### Tuning the maximum atomic spin moment of MnFe5 (C2/m) through the thickness of a film with (100) faces

At which thickness of a film with (100) faces does the maximum atomic spin moment of MnFe5 (C2/m) reach 2.505 μB, within 0.004 μB? We answer this with calculations using PBEsol in VASP. The calculations can be done only at 3.4, 6.8, 10.2 and 13.6 Å.

We begin with 10.2 Å. This gives 2.512 μB. The result is above the target. We do not yet know the direction. A second run at 6.8 Å gives 2.568 μB.

The last change made things worse. The next setting is 13.6 Å, on the opposite side. It yields 2.503 μB. This result matches 2.505 μB within the tolerance. So the search is complete.